Using VASP and PBE, the formation energy of 10 crystals that contain gallium is calculated candidate by candidate until one reaches -0.36 eV/atom within 0.02 eV/atom.

Here are the candidates together with their volume per atom, taken from earlier calculations.

| candidate | structure | volume per atom (Å³) |
|---|---|---|
| ErGaNi | Pnma | 17.6 |
| GaIn2Sb2As | Cm | 31.9 |
| GaIn4Bi5 | R3m | 38.9 |
| AlGaBi4Sb6 | Pm | 32.9 |
| Ga2TeS | Ima2 | 26.5 |
| AlGaIn2Sb4 | Fmm2 | 33.2 |
| Mn7Ga13Ni6 | R-3m | 13.6 |
| Er4Mn3Ga8Ge8 | P4/mmm | 17.8 |
| Ga3In3SbAsP4 | Pm | 25.5 |
| Ga3AlAs4 | P3m1 | 23.7 |

Here we rely on earlier results for crystals that contain gallium, in which a larger volume per atom mostly goes together with a higher formation energy.

To start, we take GaIn4Bi5, which gives 0.02 eV/atom.

To bring the value down, Ga3In3SbAsP4 is calculated (volume per atom 25.5 Å³, smaller): -0.23 eV/atom.

Next, a linear estimate gives a volume per atom of about 18.5 Å³, and Er4Mn3Ga8Ge8, with 17.8 Å³, is the closest candidate left. It gives -0.35 eV/atom.

With this crystal the search ends after three runs.